Finding the biaxial strain in the (100) plane that gives Ba3Cd2As4 (C2/m) a chosen mean nearest-neighbour distance

I want to find the biaxial strain in the (100) plane at which Ba3Cd2As4 (C2/m) has a mean nearest-neighbour distance of 2.877 Å, within 0.001 Å. For this I use CHGNet 0.3.0+D3(BJ) in the chgnet package. My calculations are limited to the following settings: -1, -0.5, 0, +0.5 and +1 %.

My first calculation is at 0 %. It gives 2.864 Å.

The current result is too low. I use the fact that stretching a crystal usually moves its atoms apart, so +1 % is the natural next step. It gives 2.877 Å. The result lies within the tolerance of the target, so I am done after two runs.